Adjusting thickness of a film with (110) faces in MgSiAs2 (I-42d) until the ionisation energy matches the target

Goal: an ionisation energy of 5.267 eV for MgSiAs2 (I-42d), within 0.008 eV, by tuning the thickness of a film with (110) faces. Calculations: PBEsol in GPAW 26.7.0. The settings open to me are 6.3, 8.4, 10.5 and 12.6 Å, and nothing else.

At 10.5 Å the result is 5.205 eV.

Below target. One run is not enough to choose a direction, so next is 8.4 Å, giving 5.201 eV.

Further from the target than before. On the other side, 12.6 Å gives 5.270 eV.

This is within tolerance, so the search ends after three runs.

All runs from this entry, in the order I carried them out, are in the table below.

```
thickness (Å),ionisation energy (eV)
10.5,5.205
8.4,5.201
12.6,5.270
```